We look for the biaxial strain in the (100) plane at which HfTiCN (P4/mmm) has a density of 9.449 g/cm³. A deviation of up to 0.020 g/cm³ is accepted. Each run is a PBE calculation with SIESTA. Runs can be done at -2.4, -1.6, -0.8 and 0 % and nowhere else. Any answer has to come from one of these settings.

We start at 0 %. The result is 9.333 g/cm³. The search stands at a value that is too low. It is known that stretching a crystal usually lowers its density. Following that, the next setting is -0.8 %. It gives 9.442 g/cm³. The result falls within the tolerance. The search is done, with two runs in total.